We look for the pressure that brings the density of GeBiSbSe4 (I-4m2) to 6.647 g/cm³ (tolerance 0.030 g/cm³), calculating with PET-OMat-S in UPET. The choice is limited to 0, 1.5, 3, 4.5 and 6 GPa. Settings in between can't be run.

Run one is at 0 GPa and yields 6.147 g/cm³. So far the result is too low. We know that pressure raises the density. That points to 3 GPa, which gives 6.496 g/cm³.

Going by a straight line through the last two results, the target should be near 4.3 GPa. At 4.5 GPa, the nearest setting, we get 6.654 g/cm³. Close enough to the target of 6.647 g/cm³. The search ends after three runs.